For GaBAs2 (R3m), we need the thickness of a film with (11-20) faces at which its ionisation energy comes to 5.816 eV within 0.050 eV. We find it with HSE06@PBE runs in GPAW 26.7.0. All crystal structures used here come from an earlier relaxation with PBE. We can run at 3.7, 7.5, 11.2 and 14.9 Å only.

Starting at 14.9 Å, the calculation yields 4.875 eV. Because the first run already sat at one end of the range and came out too low, the search can only move to one side. With 7.5 Å, the result is 5.290 eV.

That moved toward the target without reaching it. Further on, 3.7 Å gives 5.830 eV. Since this falls within the tolerance, no further run is needed.